For Hg2Pt (P4/mmm), we seek the strain along [110] under uniaxial stress that yields a uniaxial stress of 0.5 GPa to within 0.1 GPa, by means of PET-MAD-S 1.6 calculations in UPET 0.3.1. The settings considered here are limited to -3, -1.5, +1.5 and +3 %.

The search begins at −1.5 %, where the value is −0.6 GPa. The present value is too low. Because more stretching needs more tensile stress, the appropriate next setting is +1.5 %, and this yields 0.5 GPa. The result agrees with 0.5 GPa to within the tolerance, so the search ends here, after two runs in total.